Screening crystals that contain indium by their longitudinal speed of sound

Calculations with GFN1-xTB in tblite 0.8.0 are used to identify which of 13 crystals that contain indium reaches a longitudinal speed of sound of 4.269 km/s, within 0.070 km/s, by taking the candidates one at a time.

We already have the mean atomic mass for all candidates, and it is listed below.

| candidate | structure | mean atomic mass (u) |
|---|---|---|
| In4As3P | P3m1 | 89.38 |
| Al2In3As3P2 | R3m | 68.51 |
| Al4In3As3P4 | R3m | 57.22 |
| In2AsP | C2 | 83.88 |
| In4As3P | I-42m | 89.38 |
| AlGa3In2P6 | C2 | 54.30 |
| GaInP2 | Cm | 61.62 |
| In8As5P3 | Pm | 86.63 |
| Al3InP4 | P-43m | 39.96 |
| Ga3InO6 | R3 | 42.00 |
| AlGa3In2AsP5 | Cm | 57.97 |
| In2AsP | Ima2 | 83.88 |
| AlGaInAs3 | Cm | 72.72 |

The choice of candidates is guided by what earlier results show for crystals that contain indium, namely that those with a higher mean atomic mass mostly have a lower longitudinal speed of sound. The first candidate is Ga3InO6, and its longitudinal speed of sound comes out as 4.894 km/s. Because the last value is too high, the next candidate should have a higher mean atomic mass. Al4In3As3P4, at 57.22 u, is chosen and yields 4.777 km/s. That result is too high, so a crystal with a higher mean atomic mass comes next: Al2In3As3P2, whose mean atomic mass is 68.51 u. It gives 4.349 km/s. Drawing a straight line through the two latest results, we expect the target near a mean atomic mass of 70.62 u. The closest remaining candidate is AlGaInAs3 (72.72 u), which yields 4.093 km/s. The results gathered so far, read alongside the rule that steered the search, point to a mean atomic mass somewhere between 68.51 u and 72.72 u for the crystal we are looking for. None of the remaining candidates lies in that range, so the search stops here. Of all the crystals computed, Al2In3As3P2 came nearest, at 4.349 km/s.